### A beginner's guide to choosing among crystals that contain palladium by maximum zone-centre phonon frequency without LO shift

Which of 11 crystals that contain palladium has a maximum zone-centre phonon frequency without LO shift of 244.13 cm⁻¹, within 10.00 cm⁻¹? We calculate the maximum zone-centre phonon frequency without LO shift with PET-OMat-S in UPET 0.3.1, one candidate at a time. Earlier calculations give the mean nearest-neighbour distance for every candidate, as shown in the following table.

```
candidate,mean nearest-neighbour distance (Å)
Mn2Ni4PdPt (Pmm2),2.55
Ti2Ni3PdSi2 (Pmm2),2.48
Pd4C (Pm-3m),2.23
MnFeNiPd (Pmm2),2.57
Co7PdSi4 (Pmm2),2.33
SrPdS2O (Cmcm),2.22
PdPtTe4 (P-3m1),2.72
Ni7Pd2Sn3 (P3m1),2.55
CaPd2As2 (I4/mmm),2.68
Ga2PdPt (P4/mmm),2.71
PdPtGe (I-4m2),2.55
```

For crystals that contain palladium, earlier results suggest that a larger mean nearest-neighbour distance usually goes with a lower maximum zone-centre phonon frequency without LO shift. This helps us decide which candidate to try.

The first candidate is Co7PdSi4, and its maximum zone-centre phonon frequency without LO shift comes out as 438.84 cm⁻¹. We are above the target, so we go to CaPd2As2, whose mean nearest-neighbour distance of 2.68 Å is larger. This gives 229.47 cm⁻¹. Too low. The next candidate should have a smaller mean nearest-neighbour distance, so we take MnFeNiPd, at 2.57 Å, and get 248.73 cm⁻¹. This is within the tolerance of the target, so this crystal is the one we were looking for.